The task is to find the biaxial strain in the (001) plane at which CdCu2SnTe2S2 (Fmm2) has a density of 5.596 g/cm³, to within 0.005 g/cm³. Each run uses AM05 in SIESTA 5.4.2. Runs can only be done at 0, +1, +2 and +3 %. Nothing in between is available.

A first run at +2 % gives a value of 5.521 g/cm³. So far the result is too low. It is known that stretching a crystal usually lowers its density. This points to 0 % as the next setting, and it gives 5.593 g/cm³. That is close enough to the target of 5.596 g/cm³, so the search stops here after two runs.